### Biaxial strain in the (100) plane as a handle on the strain normal to the plane of BaSrTi2O6 (Pm)

The task is to find the biaxial strain in the (100) plane that brings the strain normal to the plane of BaSrTi2O6 (Pm) to 2.38 %, within 0.20 %, using PBEsol in VASP. Our options for the calculation are -1.6, -0.8, +0.8 and +1.6 %. Any answer has to be one of these.

Starting with +1.6 %, the result is -1.58 %. We are too low at this point. The physics helps here: a crystal that is stretched in a plane usually gets thinner across it. So we move to -0.8 %, and that gives 1.19 %. From a linear estimate based on the last two runs, the target should be near -1.83 %, so the next run is at -1.6 %, the nearest available, giving 2.26 %. Here the result is inside the tolerance, and the search is done after three runs.

Below is every run from the steps above, kept in the order they happened.

<table>
<tr><th>strain (%)</th><th>normal strain (%)</th></tr>
<tr><td>1.6</td><td>-1.58</td></tr>
<tr><td>-0.8</td><td>1.19</td></tr>
<tr><td>-1.6</td><td>2.26</td></tr>
</table>